Objective: a mean nearest-neighbour distance of 2.641 Å ± 0.010 Å among 15 crystals of space group F-43m that contain nickel. Method: PET-OMat-S in UPET, one candidate per run.

For guidance, the mean atomic mass of each candidate is known and tabulated here.

```
candidate  mean atomic mass (u)
HfCoNiRu                   99.3
MnInNiSn                   86.8
CoNiCuSn                   75.0
MnNiGeSn                   76.2
CoNi2Ru                    69.3
Ni2AgSn                    86.0
GdMgNi4                    69.4
ZnNiCuPd                   73.5
Ni2CuSn                    74.9
AlNiRuW                    92.6
NiCuRhRu                   81.6
SrNiWPbO6                  63.3
CeZrNi4                    77.7
Ni2AuSn                   108.3
TiCoNiRu                   66.6
```

Among crystals of space group F-43m that contain nickel, a higher mean atomic mass has mostly gone with a larger mean nearest-neighbour distance in earlier results, and the search uses this to choose the next candidate.

CoNiCuSn is calculated first and gives 2.591 Å. Since the result is below target, CeZrNi4 is chosen for its higher mean atomic mass of 77.7 u. It gives 2.640 Å. The value agrees with 2.641 Å within tolerance, which identifies this crystal as the one being searched for.